The task: find among 12 crystals of four elements one whose maximum zone-centre phonon frequency without LO shift is 573.2 cm⁻¹, within 20.0 cm⁻¹. I worked through the candidates one at a time with SevenNet-0 in SevenNet. I started from earlier calculations, which provide the volume per atom of every candidate, as listed below.

| candidate | structure | volume per atom (Å³) |
|---|---|---|
| BaMnCoGe2 | Fdd2 | 20.848 |
| CaIn2SbP | P6_3mc | 29.267 |
| Al2GaBBi4 | P3m1 | 29.944 |
| SrCaSn2O6 | P4/mmm | 13.671 |
| MgTi2Se2S2 | C2/m | 19.250 |
| Cu3TeS3Cl | R3m | 20.479 |
| ZrHfMo4N6 | P-3m1 | 10.760 |
| TiSiN2O | Cm | 13.416 |
| Rb4Ni3Pd3S8 | C2 | 24.832 |
| Zr3Hf2Ti2N7 | C2/m | 11.388 |
| La2TiBiO6 | R3 | 16.218 |
| Co3Pd3Si2Ge | P-6 | 12.958 |

To pick the next candidate, I leaned on a pattern seen in earlier results for crystals of four elements: where the volume per atom is larger, the maximum zone-centre phonon frequency without LO shift is mostly lower. I started with MgTi2Se2S2, which gives 307.9 cm⁻¹. Falling short of the target, I turned to a crystal with a smaller volume per atom, Zr3Hf2Ti2N7 at 11.388 Å³. It gives 562.4 cm⁻¹. That value is what I was looking for, so the search ends with this crystal.